Using PBE in GPAW 26.7.0, candidates from 16 crystals that contain bismuth are calculated in turn to find a mean nearest-neighbour distance of 2.0036 Å, within 0.0600 Å. The table gives the mean atomic mass of each candidate, known in advance.

| candidate | mean atomic mass (u) |
|---|---|
| BiSbAsPO10 (P1) | 42.62 |
| AlBiO3 (R3c) | 56.79 |
| LaAl2BiO6 (P-3m1) | 49.78 |
| InBi (CsCl type) | 161.90 |
| Bi3P (Cm) | 164.48 |
| Li2NbBiS6 (R3) | 50.81 |
| InBiO3 (Pnma) | 74.36 |
| Pb2BiSbS6 (C2/m) | 93.75 |
| SnBi (I-4m2) | 163.84 |
| SrHgBi (P6_3/mmc) | 165.73 |
| Li3LaBiP (P3m1) | 66.61 |
| GeBi2Te2Se2 (I-4m2) | 129.10 |
| GaNi3Bi (P-6m2) | 90.96 |
| Al3Ga3Bi2Sb3As (Cm) | 95.69 |
| Ni3AgBi (P-6m2) | 98.59 |
| AlFeBiAsO6 (R3) | 46.27 |

Earlier results for crystals that contain bismuth show that those with a higher mean atomic mass mostly have a larger mean nearest-neighbour distance. This guides the choice.

1. The first candidate is BiSbAsPO10. Its mean nearest-neighbour distance comes out as 1.7379 Å.
2. That is below the target, so the next candidate should have a higher mean atomic mass: Li3LaBiP, whose mean atomic mass is 66.61 u. It gives 2.7376 Å.
3. A straight line through the last two results puts the target at a mean atomic mass of about 49.00 u. Of those left, LaAl2BiO6 comes nearest (49.78 u) and gives 1.9829 Å.

Done. LaAl2BiO6 gives 1.9829 Å, within range of 2.0036 Å, after three runs.